This section looks for the pressure at which ScN (rock salt) has a transverse speed of sound of 6.218 km/s. A deviation of 0.006 km/s is allowed. The calculations use PBEsol in VASP. The set of possible settings is 0, 1.5, 3 and 6 GPa, and no others can be run.

A first run is made at 0 GPa. It gives 6.165 km/s.

The first result, taken at the outermost setting, was under the target. The search can only move one way from there, so 3 GPa followed, giving 6.229 km/s.

The results at 0 GPa and 3 GPa are on opposite sides of the target. I therefore chose 1.5 GPa, which lies between them. The result is 6.198 km/s.

The target of 6.218 km/s cannot be met with the available settings. It lies between the results of the neighbours 1.5 GPa and 3 GPa. Both results are outside the tolerance. The nearest is 3 GPa, at 6.229 km/s. The target would be reached at about 2.5 GPa on a straight line between them.